At which biaxial strain in the (0001) plane does the volume per atom of ZrTa3Nb4N8 (P3m1) come to 11.00 Å³, within 0.02 Å³? The question is addressed by calculations with PET-MAD-S 1.6, carried out in UPET. Calculations are available only at -1, -0.5, 0, +0.5 and +1 %, so the question can be answered only for these settings.

The first run, at 0 %, gives 10.80 Å³. Given that stretching a crystal usually gives it more volume, and that the present value is too low, the setting +1 % follows. Its result is 10.99 Å³. In total two runs were needed, as this result falls within the tolerance.